For LiAl (Fd-3m), runs with PBE in SIESTA 5.4.2 were used to locate the biaxial strain in the (111) plane that gives a density of 1.68 g/cm³ ± 0.01 g/cm³. The search is restricted to the computed settings, namely -2, -1, 0, +1 and +2 %.

The first run, at 0 %, gives 1.74 g/cm³. As stretching a crystal usually lowers its density, and the value obtained so far was too high, the search continued with +2 %. The result was 1.68 g/cm³. As the result falls within the tolerance, the search is complete.